The question here: at what pressure does the lattice parameter a of WSnSe2S2 (P2/m) reach 5.5294 Å, within 0.0200 Å? We answer it with rev-vdW-DF2 calculations in VASP. Only the settings 0, 1, 2 and 4 GPa can actually be computed here.

A first run at 0 GPa comes out at 5.7187 Å. So far the result is too high. We know that pressure usually shortens the lattice parameters. That points us to 1 GPa, and this run gives 5.6033 Å. From a linear estimate, the target should lie near 1.6 GPa. The closest setting available is 2 GPa, giving 5.5171 Å. That meets the target, so we stop after three runs.